This search covers 12 films with (11-20) faces. It seeks a surface energy of 1.22 J/m² (tolerance 0.03 J/m²) and calculates it with PET-OMAD-S in UPET for one candidate at a time. The table lists the mean nearest-neighbour distance of every candidate, taken from earlier calculations.

```json
[
  {"candidate": "Hg3Te2Se(11-20)", "crystal structure": "P3m1", "film": "9.0 Å", "mean nearest-neighbour distance (Å)": 2.69},
  {"candidate": "In5As3N2(11-20)", "crystal structure": "R3m", "film": "5.9 Å", "mean nearest-neighbour distance (Å)": 2.32},
  {"candidate": "BaMg2P2(11-20)", "crystal structure": "P-3m1", "film": "6.6 Å", "mean nearest-neighbour distance (Å)": 2.67},
  {"candidate": "MgZn2O3(11-20)", "crystal structure": "P3m1", "film": "4.8 Å", "mean nearest-neighbour distance (Å)": 1.89},
  {"candidate": "CdSn2As2(11-20)", "crystal structure": "R-3m", "film": "4.0 Å", "mean nearest-neighbour distance (Å)": 2.62},
  {"candidate": "Si3C(11-20)", "crystal structure": "R3m", "film": "6.6 Å", "mean nearest-neighbour distance (Å)": 1.98},
  {"candidate": "CdHg2Te3(11-20)", "crystal structure": "P3m1", "film": "6.9 Å", "mean nearest-neighbour distance (Å)": 2.77},
  {"candidate": "BeCdTeSe(11-20)", "crystal structure": "P3m1", "film": "6.2 Å", "mean nearest-neighbour distance (Å)": 2.33},
  {"candidate": "MgHgTe2(11-20)", "crystal structure": "R3m", "film": "9.2 Å", "mean nearest-neighbour distance (Å)": 2.75},
  {"candidate": "CdPbSe2(11-20)", "crystal structure": "R-3m", "film": "4.2 Å", "mean nearest-neighbour distance (Å)": 2.66},
  {"candidate": "Si4GeC(11-20)", "crystal structure": "P3m1", "film": "5.4 Å", "mean nearest-neighbour distance (Å)": 2.12},
  {"candidate": "Al5SbAs4(11-20)", "crystal structure": "R3m", "film": "6.1 Å", "mean nearest-neighbour distance (Å)": 2.47}
]
```

The choice is guided by earlier results for films with (11-20) faces: where the mean nearest-neighbour distance is larger, the surface energy is mostly lower. The search starts with In5As3N2(11-20), which gives 0.48 J/m². That is too low, so a crystal with a smaller mean nearest-neighbour distance is next: MgZn2O3(11-20), at 1.89 Å. It gives 1.21 J/m². The result for MgZn2O3(11-20), 1.21 J/m², is within tolerance. In all, two runs.